## Finding the volume per atom that gives MgS (zinc blende) the wanted pressure

We looked for the volume per atom at which the pressure of MgS (zinc blende) comes to 20 GPa, give or take 1 GPa. All runs were done with PBE0 in the unnamed plane-wave code. The available runs cover 18.192, 18.92, 22.686, 23.65 and 24.105 Å³, and nothing in between or beyond.

At 18.92 Å³, the first result is 16 GPa. So far the result is too low. We know that a smaller volume means a higher pressure, so the search moves to 18.192 Å³. That run gives 20 GPa. It is within the tolerance, so the search is done after two runs.